**Finding a target in-plane stress for GaIn3SbAs3 (R3m) by varying the biaxial strain in the (0001) plane**

Our question is simple to state: what biaxial strain in the (0001) plane brings the in-plane stress of GaIn3SbAs3 (R3m) to 0.742 GPa, to within 0.100 GPa? Calculations with PBE in VASP will tell us. Runs are available at -1, -0.5, +0.5 and +1 % and at no other settings.

To begin, we try -0.5 %. The result is -0.534 GPa. Our current value is too low. Because more stretching needs more tensile stress, the next run uses +1 %, and the result is 1.002 GPa. With the target between the runs at -0.5 % and +1 %, the natural next step is +0.5 %. There we obtain 0.511 GPa. No setting reaches the target within the tolerance. The target of 0.742 GPa lies between the results for the neighbouring settings +0.5 % and +1 %, but neither result is close enough. The closest is +0.5 %, with 0.511 GPa. A straight line between the two results reaches the target at about +0.74 %.